The candidates are 9 crystals of space group P-3m1, and the target is a density of states near the Fermi level of 0.76 states/eV per atom, within 0.03 states/eV per atom. Calculations with rVV10 in VASP 6.6.1 treat them one at a time.

The search can draw on the mean atomic mass, which is known for every candidate:

```
candidate  mean atomic mass (u)
NbSn2S6                    58.1
MnGa2S4                    46.1
ReSnSe2S2                  87.8
Ti2Pb2Te5                 127.6
ReTeSe                    130.9
Al3Cu2                     41.6
V2Ge2Te5                   98.3
PtSnSe4                   104.9
Sr2Bi2Te5                 136.8
```

Earlier results for crystals of space group P-3m1 show that those with a higher mean atomic mass mostly have a higher density of states near the Fermi level, and this guides the choice of candidates. The first candidate is Ti2Pb2Te5, with a density of states near the Fermi level of 0.66 states/eV per atom. The value is too low, which points to a higher mean atomic mass. The next candidate, Sr2Bi2Te5 at 136.8 u, gives 1.03 states/eV per atom. A linear estimate from the last two results places the target near a mean atomic mass of 130.1 u. The closest remaining candidate is ReTeSe (130.9 u), which yields 0.82 states/eV per atom. At this point the search is closed without a result. Its guiding rule and the values obtained so far require mean atomic mass between 127.6 u and 130.9 u. The untried candidates all lie outside this window. The nearest computed value was ReTeSe's, at 0.82 states/eV per atom.